Using VASP with LDA, we calculate the effective hole mass of one candidate at a time until one of the 14 crystals that contain aluminium comes within 0.100 mₑ of 1.045 mₑ.

For each candidate, the minimum direct gap is known from previous calculations. We list these values first.

| candidate | structure | minimum direct gap (eV) |
|---|---|---|
| TaAlPb2O6 | P4/mmm | 1.296 |
| Al2Ga3As2P3 | R3m | 1.226 |
| Y2Al3GaN6 | P3m1 | 1.134 |
| YAlO3 | P3m1 | 3.264 |
| Al2InN3 | P-3m1 | 2.243 |
| AlGaO3 | C2/m | 3.421 |
| ScAlGa2Se6 | R3 | 0.841 |
| LaMgAlO4 | I4mm | 2.873 |
| LaYAl2O6 | P-3m1 | 3.825 |
| Al3GaS6 | R3 | 2.110 |
| Al2SbAs | P3m1 | 0.443 |
| Al2Cd3SiO8 | Cm | 1.195 |
| La2LuAlO6 | C2/m | 3.896 |
| La2AlGaS6 | C2/m | 0.609 |

Earlier results for crystals that contain aluminium show that those with a larger minimum direct gap mostly have a larger effective hole mass. We use this to guide the choice.

We start with Al3GaS6. Its effective hole mass is 0.644 mₑ.

The result is below the target, so the next candidate should have a larger minimum direct gap. We take LaMgAlO4, whose minimum direct gap is 2.873 eV, and get 2.214 mₑ.

From the last two results, a straight line suggests a minimum direct gap of roughly 2.305 eV. Among the candidates still open, Al2InN3 is closest with 2.243 eV. It gives 0.651 mₑ.

After three runs, the search ends without a match. The results so far, together with the rule that guided the search, place the wanted crystal at a minimum direct gap between 2.243 eV and 2.873 eV, but none of the untried candidates falls in that range. The closest result was that of Al2InN3, at 0.651 mₑ.